Out of 12 crystals that contain cadmium, we look for one with a volume per atom of 28.75 Å³, within 0.80 Å³, and compute the volume per atom one candidate at a time with r2SCAN in VASP 6.6.1. The mean atomic mass is known for each crystal, and we list it below:

```
candidate         structure  mean atomic mass (u)
Ti2CdC             P6_3/mmc                  55.0
CdSe            zinc blende                  95.7
MgCdGe2O4              P4mm                  43.2
Cd4TeSeS2              Pmm2                  90.0
Mg3ZnCd4Te5Se3           Pm                  91.4
CdCo3N                Pm-3m                  60.6
Mg2Zn3Cd2HgTe8           Cm                 105.7
Cr2CdS4              spinel                  49.2
MgCd                   R-3m                  68.4
Zn2Cd4Te5Se            Pmm2                 108.1
Ca5CdO6                P2/m                  34.1
Mg2ZnCdO4              R-3m                  36.3
```

Earlier results for crystals that contain cadmium show that those with a higher mean atomic mass mostly have a larger volume per atom. We use that to pick which candidate to try. We try Mg2ZnCdO4 first and find 10.34 Å³. Too low. We move to a higher mean atomic mass and take CdSe, whose mean atomic mass is 95.7 u. It gives 28.91 Å³. That is the one we want, so we stop the search after two runs.